Using PBEsol in VASP, we look for the biaxial strain in the (001) plane that brings the minimum direct gap of Si2CN4 (Aea2) to 4.354 eV, allowing a tolerance of 0.010 eV. No settings other than -2.4, -1.2, 0, +1.2 and +2.4 % were considered in the runs.

The search opens with a run at 0 %, which gives 4.303 eV.

This is too low, and a single run does not show which way to go, so a second run is made at +1.2 %. It gives 4.294 eV.

The last step went the wrong way, so the next run is on the other side, at -2.4 %. It gives 4.473 eV.

Since the results at -2.4 % and 0 % bracket the target, we try -1.2 %, which lies between them, and obtain 4.349 eV.

With the result now inside the tolerance, the search ends. It required four runs in all.